We want the biaxial strain in the (001) plane at which AlAs (zinc blende) has a strain normal to the plane of −0.70 %, to within 0.20 %, and we find it with PET-OMat-S+D3(BJ) calculations in UPET 0.3.1. The possible settings are -1.5, -0.75, +0.75 and +1.5 %. Runs at other values are not an option.

To begin with, a run at −1.5 % gives 1.48 %. With the current value too high, we can use a simple physical fact. A crystal that is stretched in a plane usually gets thinner across it. Following this, the search moves to +0.75 % and obtains −0.81 %. That is within the tolerance, so the search ends here after two runs. To hit −0.70 % exactly, interpolation between the runs points to roughly +0.642 %.